The biaxial strain in the (001) plane at which TiCoSb (half-Heusler) attains a given volume per atom

At what biaxial strain in the (001) plane does the volume per atom of TiCoSb (half-Heusler) come to 16.12 Å³, within 0.04 Å³? This is settled by calculations with PBEsol in VASP 6.6.1. Calculations are available only at -1.2, 0, +1.2 and +2.4 %.

The first run, at 0 %, gives 16.41 Å³.

The value so far is too high. Since stretching a crystal usually gives it more volume, the next setting is -1.2 %, which gives 16.14 Å³.

This is close enough to the target, and two runs suffice.